The strain along [110] under uniaxial stress at which GaAs (zinc blende) reaches a given density

This part of the data set asks at which strain along [110] under uniaxial stress the density of GaAs (zinc blende) reaches 5.28 g/cm³, within 0.01 g/cm³. The answer comes from calculations with PBEsol in GPAW. Calculations exist at -2.4, -1.2, 0, +1.2 and +2.4 %. Settings in between were not run.

The search starts at 0 %, where the result is 5.22 g/cm³. So far the value is too low. It is known that stretching a crystal usually lowers its density. This points to -2.4 % as the next setting, and the run there gives 5.28 g/cm³. That lies close enough to the target of 5.28 g/cm³, so no further runs are needed.